Here the search runs over 9 crystals that contain titanium. The aim is a shear modulus of 17 GPa, within 4 GPa, and each candidate is calculated separately with PET-OMAD-S in UPET 0.3.1.

The following table gives, for each candidate, the formation energy obtained in earlier calculations.

| candidate | formation energy (eV/atom) |
|---|---|
| Zr2Ti4NbN7 (R-3m) | -1.83 |
| HfTi2Mo3N6 (P3m1) | -1.11 |
| TiVSi3Ge (C2) | -0.54 |
| TiSn3Te2Se2S4 (C2/m) | -0.51 |
| HfTi3Si8 (Pmm2) | -0.67 |
| TiMo3CN3 (P3m1) | -0.81 |
| TiNbWSi6 (P2) | -0.58 |
| Hf2Ti2VN5 (R-3m) | -1.76 |
| TiAlN (I-4m2) | -0.93 |

Within crystals that contain titanium, earlier results show a higher formation energy mostly paired with a lower shear modulus, and this is what guides the choice here.

For HfTi3Si8, the first candidate, the calculation gives a shear modulus of 98 GPa. This is too high, so the next candidate should have a higher formation energy: TiSn3Te2Se2S4, with a formation energy of -0.51 eV/atom. It gives 17 GPa. This crystal satisfies the search, which ends here after two runs.